At which share of Cs replaced by Rb does the lattice parameter a of CsPbBr3 (Pnma) come to 9.672 Å, within 0.010 Å? I used PBEsol calculations in Quantum ESPRESSO 7.5 to find out. The answer has to come from runs at 0, 25, 50, 75 and 100 %, as I cannot run at any other setting.

A first calculation at 50 % gives 9.552 Å.

Too low, but from one run alone I could not tell which way to move. A second run at 75 % gives 9.498 Å.

The last step went the wrong way, so I ran 25 %, on the other side. It gives 9.626 Å.

A straight line through the two latest runs points to about 7 %. The nearest available setting is 0 %, where I obtained 9.679 Å.

I stopped here: 0 % gives 9.679 Å, which meets the target.